Which of the crystals that contain bismuth has the wanted formation energy?

We have 12 crystals that contain bismuth. We look for one with a formation energy of −0.90 eV/atom, within 0.10 eV/atom. Each candidate is calculated separately with optPBE-vdW, using VASP. Each candidate's mean nearest-neighbour distance is known from earlier calculations and is shown in the table.

\begin{tabular}{lrr}
\hline
candidate & structure & mean nearest-neighbour distance (Å) \\
\hline
ScGe2BiS5 & R3m & 2.59 \\
Ca2ScBiO6 & R-3 & 2.16 \\
La2BiTe & I4\_1/amd & 3.29 \\
TaBiO4 & P2/c & 2.03 \\
Ba2ScBiO6 & R-3 & 2.26 \\
ScGe2BiSe5 & R3m & 2.72 \\
AgBi3As2Te2 & P-4m2 & 2.89 \\
La2BiN & P4/nmm & 2.64 \\
Sr2ScBiO6 & R-3 & 2.20 \\
Bi4SeS & P-3m1 & 3.03 \\
NbBiO4 & P2/c & 2.01 \\
TaNbBi2O8 & P2 & 2.02 \\
\hline
\end{tabular}

To choose, we look at earlier results for crystals that contain bismuth. There, a higher formation energy mostly goes with a larger mean nearest-neighbour distance.

We start with Bi4SeS. The result is −0.19 eV/atom.

The value exceeds the target. Next is ScGe2BiSe5, with a smaller mean nearest-neighbour distance, namely 2.72 Å. The calculation gives −0.68 eV/atom.

By a linear estimate, the target needs a mean nearest-neighbour distance of about 2.58 Å. The nearest crystal left is ScGe2BiS5, with 2.59 Å. Its value is −0.83 eV/atom.

This crystal is the one we were looking for.